To find the strain along [1-100] under uniaxial stress that gives C (R-3m) a volume per atom of 9.337 Å³ (within 0.006 Å³), I ran SIESTA with vdW-DF2 at several settings. We can only run it at -0.5, 0, +0.5 and +1 %.

I began with a run at 0 %. It came out at 9.245 Å³. We are too low at this point. It is known that stretching a crystal usually gives it more volume. That points to +1 %, which gives 9.333 Å³. This lies within the tolerance of the target. The search took two runs.